The task is to find, among 11 crystals that contain tin, a crystal with a band gap of 2.839 eV, give or take 0.100 eV. We compute the candidates one by one with PBE+D3 in CP2K. The relaxed structures come from PBE.

We already have the mean atomic mass for each crystal, listed below.

| candidate | structure | mean atomic mass (u) |
|---|---|---|
| Cu2HgSnS4 | Pmn2_1 | 71.8 |
| Ge5Sn | P3m1 | 80.3 |
| SiGeSn2O8 | P3 | 38.8 |
| Si2GeSnO8 | P3 | 31.3 |
| Ge3Sn3N8 | R3 | 49.0 |
| Si3GeSn2N8 | Pm | 36.2 |
| SnC | zinc blende | 65.4 |
| Cu2AgAuSn2 | I4mm | 111.6 |
| GeSnS2O2 | Cmmm | 47.9 |
| SiGe3Sn2N8 | C2 | 42.5 |
| Sn4Se5S3 | Cm | 80.5 |

Among crystals that contain tin, mean atomic mass and band gap mostly move in opposite directions: a higher mean atomic mass tends to mean a smaller band gap. This guides our choice.

We calculate Cu2HgSnS4 first and get 0.000 eV. This is too low, so we pick a crystal with a lower mean atomic mass: Si2GeSnO8, at 31.3 u. It gives 2.888 eV. This crystal fits, and the search is done after two runs.